What share of Br replaced by Cl gives Na3LiBr4 (P-43m) a band gap of 4.126 eV, within 0.008 eV? PBEsol calculations in GPAW provide the answer. Relaxation of the structures was done separately, with PBE. Calculations are available only at 0, 25, 50, 75 and 100 %.

The first run, at 50 %, gives 4.157 eV. The result lies above the target, and one run cannot tell which way to move. Trying 0 % gives 4.125 eV. The search therefore ends, since the result is within the tolerance. Interpolation between the runs puts exactly 4.126 eV at about 1.6 %.